# What biaxial strain in its plane brings B2PN (single layer) to the wanted minimum direct gap

The task is to find the biaxial strain in its plane at which B2PN (single layer) has a minimum direct gap of 1.63 eV, to within 0.03 eV. The minimum direct gap is calculated with WC in Quantum ESPRESSO. Only the settings -3, -1.5, 0, +1.5 and +3 % are available for the runs, so the answer has to be one of these.

We start at 0 %. The result is 1.76 eV.

The value lies above the target, but from one run we cannot tell which way to move. A run at -1.5 % gives 1.61 eV.

That result is close enough to 1.63 eV, and the search stops after two runs.

An interpolation between the runs places exactly 1.63 eV at about -1.30 %.